Finding the biaxial strain in the (0001) plane that gives MoS2 (P6_3/mmc) the wanted volume per atom

For MoS2 (P6_3/mmc) I looked for the biaxial strain in the (0001) plane that gives a volume per atom of 18.57 Å³, accepting a deviation of up to 0.05 Å³. The calculations were done with PET-MAD-S 1.6+D3(BJ) in UPET. Only the following settings can be run: 0, +1.2, +2.4 and +3.6 %.

The first run, at 0 %, gives 17.86 Å³.

The value so far is too low. Since stretching a crystal usually gives it more volume, I moved to +2.4 %, which gave 18.55 Å³. This value is acceptable, and I stopped the search.